### Screening crystals of space group Cm that contain phosphorus for a target mean nearest-neighbour distance

Task: find which of 12 crystals of space group Cm that contain phosphorus has a mean nearest-neighbour distance of 2.0871 Å, within 0.0200 Å. The mean nearest-neighbour distance is calculated for one candidate at a time with LDA in SIESTA 5.4.2.

Known mean atomic mass for all candidates:

```
candidate	mean atomic mass (u)
Ga4In2As3P3	68.9
Ga4In2As5P	76.2
Ga4Bi2AsP	100.3
Ga2In4Sb3P3	88.1
In4SbPN2	80.0
Ga4SbAsP2	67.2
In4B3P7	50.6
AlIn2AsP2	65.6
AlGa3P2N2	40.8
GaSb2AsP2	75.0
B4P3N	18.8
In6Sb2As3P	99.0
```

The choice is guided by earlier results for crystals of space group Cm that contain phosphorus: a higher mean atomic mass there mostly comes with a larger mean nearest-neighbour distance.

1. Run 1: AlIn2AsP2, giving 2.4350 Å.
2. To lower the result, B4P3N is tried, with a lower mean atomic mass of 18.8 u. It gives 1.7739 Å.
3. A straight line through the last two results puts the target at a mean atomic mass of about 41.0 u. Of the remaining candidates, AlGa3P2N2 comes nearest (40.8 u) and gives 2.0502 Å.
4. Linear estimate: mean atomic mass of about 43.7 u. Nearest remaining candidate: In4B3P7 (50.6 u), giving 2.1587 Å.

The search ended without a match. Based on the results so far and the search rule, the wanted crystal should have a mean atomic mass between 40.8 u and 50.6 u, but no untried candidate falls in that range. The closest result was that of AlGa3P2N2, at 2.0502 Å.